### Selecting among crystals of space group C2 by band gap

Among 16 crystals of space group C2, one with a band gap of 4.67 eV, to within 0.20 eV, is sought. Each candidate is calculated in turn with r2SCAN in VASP. All calculations use crystal structures relaxed previously with PBEsol. For each candidate, the mean atomic mass is known in advance:

```
candidate,mean atomic mass (u)
HfTi2O6,41.1
In2CoAuSn6,119.8
Ti2GaSeS2,51.4
LiZnPTe2Se2,73.8
YAlSi2O7,25.8
LiAg3Sn2H4,57.2
Si4Sn,46.2
Sc3InSi4O14,26.6
Cd2Si2Sb3P,84.7
B5Sb2AsN2,40.1
ZrTi2O6,31.4
TiVSi2Ge2,50.0
Y2TaNbO8,48.3
GaFe2AgTe4,100.0
In2AgAuSn6,124.7
Si2SnO6,30.1
```

For crystals of space group C2, earlier results link the mean atomic mass to the band gap: where the mean atomic mass is higher, the band gap is mostly smaller. The choice of candidates follows this.

First, LiAg3Sn2H4 is calculated: 0.00 eV. This is too low, so a crystal with a lower mean atomic mass is next: YAlSi2O7, at 25.8 u. It gives 5.63 eV. A straight line through the last two points suggests a mean atomic mass of about 31.2 u, so ZrTi2O6, with 31.4 u, is next. It gives 4.26 eV. Too low, so the search moves to a lower mean atomic mass. Sc3InSi4O14, with 26.6 u, gives 4.75 eV. This crystal satisfies the target, and no further candidates are needed.